Here's the question. At what strain along [11-20] under uniaxial stress does the volume per atom of HfS2 (CdI2 type) reach 21.37 Å³, within 0.02 Å³? We answer it with PBE+D3(BJ) calculations in VASP. We can't pick any setting we like. We can run at -1, 0, +1 and +2 %, and only there.

Let's begin at 0 %. We get 21.51 Å³. The last value was too high. We know stretching a crystal usually gives it more volume. That tells us the side to search. -1 % is next, and it gives 21.37 Å³. That is close enough to 21.37 Å³. The search is done after two runs.